A target band gap among crystals that contain magnesium

Which of 10 crystals that contain magnesium has a band gap of 2.555 eV, within 0.100 eV? The band gap is calculated with LDA in Quantum ESPRESSO, one candidate at a time. A separate method, PBEsol, was used to relax the structures first.

We already know the mean atomic mass of all candidates. Here it is:

| candidate | structure | mean atomic mass (u) |
|---|---|---|
| MgZnF4 | Cmmm | 28 |
| Mg3AsP | Pmm2 | 36 |
| MgO | wurtzite | 20 |
| Sr2MgWO6 | P4/mbm | 48 |
| MgCd2O3 | P3m1 | 50 |
| MgZnCd2O4 | P3m1 | 47 |
| Mg2CrMoO8 | Amm2 | 27 |
| MgNiO2 | R-3m | 29 |
| MgZn2Cd3S6 | P3m1 | 57 |
| Mg3ScGaO6 | R3m | 26 |

Earlier results for crystals that contain magnesium show a pattern. Those with a higher mean atomic mass mostly have a smaller band gap. That helps steer the search. We start with MgZnCd2O4. The calculation gives 0.302 eV. That is too low, so the next candidate should have a lower mean atomic mass. The choice is MgNiO2, whose mean atomic mass is 29 u. It gives 0.630 eV. The result is too low. The next pick is MgO, with a lower mean atomic mass of 20 u. It returns 3.398 eV. A linear estimate from the last two results points to a mean atomic mass near 23 u. The closest remaining candidate is Mg3ScGaO6, with 26 u. Its result is 2.723 eV. Following a straight line through the last two points leads to a mean atomic mass of about 27 u. Among the remaining crystals, Mg2CrMoO8 is closest, at 27 u. It yields 2.589 eV. The result falls within the tolerance. This is the crystal the search set out to find.